# The search for a given mean nearest-neighbour distance among crystals that contain silicon

This section searches 15 crystals that contain silicon for one whose mean nearest-neighbour distance equals 1.8050 Å, allowing a deviation of 0.0300 Å. Each candidate is calculated separately in SevenNet with SevenNet-0.

Values of the mean atomic mass, available beforehand for every candidate, are collected in the table below.

```
candidate,structure,mean atomic mass (u)
Rh2SiGe,Pmc2_1,76.63
BaSi,Cmcm,82.71
Fe2Si,P-3m1,46.59
Si3Sn,Pmn2_1,50.74
CoNiSiGe,Pm,54.59
Si14GeSn,R3,36.53
Si3GeC4,P3m1,25.62
ZrSi3O8,Immm,25.29
Si2GeN4,R3m,26.40
Si3Ge2Sn3,P1,73.21
LiCo2Si,Heusler,38.22
MoSiGe,Cmcm,65.55
HfTiSi2,P2_1/m,70.63
Zr3Ni2RuSi3,P3m1,64.04
ZrSiO4,I4_1/a,30.55
```

Among crystals that contain silicon, a higher mean atomic mass has generally been found to accompany a larger mean nearest-neighbour distance in earlier results. The selection of candidates is guided accordingly.

1. As the first candidate, BaSi is calculated, yielding a mean nearest-neighbour distance of 2.9457 Å.
2. The result is above the target, which points to a crystal with a lower mean atomic mass. For Si3GeC4, with a mean atomic mass of 25.62 u, the value obtained is 1.8215 Å.

The target is met by Si3GeC4, at 1.8215 Å, after two runs in total.